### Identifying a crystal of specified band gap among crystals of four elements

Among 12 crystals of four elements, one with a band gap within 0.200 eV of 2.299 eV is sought. Calculations are performed with LAK in VASP for a single candidate at a time. The crystal structures used in these calculations had previously been relaxed with PBEsol. The mean atomic mass of each candidate is already known and is listed below.

| candidate | structure | mean atomic mass (u) |
|---|---|---|
| K2MnCuF6 | Fm-3m | 31.1 |
| SrZrAl2O6 | R32 | 32.9 |
| Li2TaAsO6 | R3 | 36.6 |
| ZrTaCN | P4/mmm | 74.5 |
| Na2TaNbO6 | P4/mmm | 41.6 |
| RbMg4ScAs4 | P2/m | 52.7 |
| Y2PtSnO6 | R-3 | 58.8 |
| CaH12Br2O6 | P321 | 14.7 |
| Li6HS2Cl | C2 | 14.2 |
| AuPdBi4Sb4 | C222 | 162.6 |
| TiTaSi2Ge2 | C2 | 71.7 |
| HfSiGe2O8 | P2/m | 40.0 |

Among crystals of four elements, a higher mean atomic mass has in earlier results mostly gone with a smaller band gap, and the selection is guided accordingly.

The first calculation, for Y2PtSnO6, gives 0.000 eV. The value is below the target. A lower mean atomic mass is therefore sought, and Li6HS2Cl (14.2 u) is calculated next, giving 3.971 eV. The last two results, joined by a straight line, point to a mean atomic mass of about 33.0 u. Calculation for the nearest remaining candidate, SrZrAl2O6 with 32.9 u, returns 4.117 eV. The value obtained for SrZrAl2O6 runs counter to the rule of thumb and lies further from the target. Other influences besides the mean atomic mass are thus at work, and the search goes on. As the result exceeds the target, the next candidate should have a higher mean atomic mass. RbMg4ScAs4, at 52.7 u, is chosen and yields 0.889 eV. A straight line through the last two results puts the target at a mean atomic mass of about 44.1 u. Of the remaining candidates, Na2TaNbO6 comes closest, at 41.6 u, and gives 2.300 eV. Accordingly, this is the crystal sought, and the search is concluded.